We search 11 films that contain lead for one with a minimum direct gap of 0.82 eV, give or take 0.05 eV, running PBE in VASP 6.6.1 for one candidate at a time. The mean nearest-neighbour distances of the candidates come from earlier calculations and are listed below.

```
candidate        crystal structure    film  mean nearest-neighbour distance (Å)
PbSnS2(10-10)                 R-3m   7.3 Å                               2.6886
Pb2SeS(11-20)                 R-3m   8.6 Å                               2.7921
Pb2O3(010)                  P2_1/c   5.8 Å                               2.1505
PbTe(110)                rock salt  11.6 Å                               3.1700
PbCO3(001)                    Pnma  12.8 Å                               1.5503
HfPbS3(010)                   Pnma   7.6 Å                               2.4519
MgPbTeSe(11-20)                R3m   4.3 Å                               2.6978
PbSe(001)                rock salt   9.3 Å                               3.0119
SnPbSe2(100)                P4/nmm   8.7 Å                               2.8417
SnPb2SeS2(010)                  Cm   4.3 Å                               2.7147
Pb3TeSeS(11-20)               P3m1   6.6 Å                               2.7939
```

For films that contain lead, earlier results link a larger mean nearest-neighbour distance to a smaller minimum direct gap in most cases. That guides which candidate comes next. We begin the search at PbCO3(001), which yields 3.25 eV. We need a lower value and turn to SnPbSe2(100), with a larger mean nearest-neighbour distance of 2.8417 Å. It returns 0.89 eV. That is too high, so we move to a crystal with a larger mean nearest-neighbour distance: PbSe(001), at 3.0119 Å. It gives 0.81 eV. The result meets the target of 0.82 eV, so this crystal is the answer.